A search among crystals of space group Pa-3 for a given lattice parameter a

Which of 9 crystals of space group Pa-3 has a lattice parameter a of 4.47 Å, within 0.03 Å? The lattice parameter a is calculated with LAK in VASP 6.6.1, one candidate at a time. Known values of mean atomic mass for all candidates:

```
candidate	mean atomic mass (u)
TlHO2	59.35
MgO2	18.77
AlAs	50.95
PbO2	79.73
ScHO2	19.49
GeO2	34.88
SiO2	20.03
SnO2	50.24
LuHO2	51.99
```

Within crystals of space group Pa-3, earlier results link a higher mean atomic mass to a larger lattice parameter a in most cases. Candidates are chosen with this in mind.

1. First, TlHO2 is calculated. Its lattice parameter a is 5.59 Å.
2. That is too high, so a crystal with a lower mean atomic mass comes next: GeO2, with a mean atomic mass of 34.88 u. It gives 4.72 Å.
3. Above target, so the search moves to SiO2, with a lower mean atomic mass (20.03 u), and obtains 4.46 Å.

This crystal fits the requirement within the tolerance, which completes the search after three runs.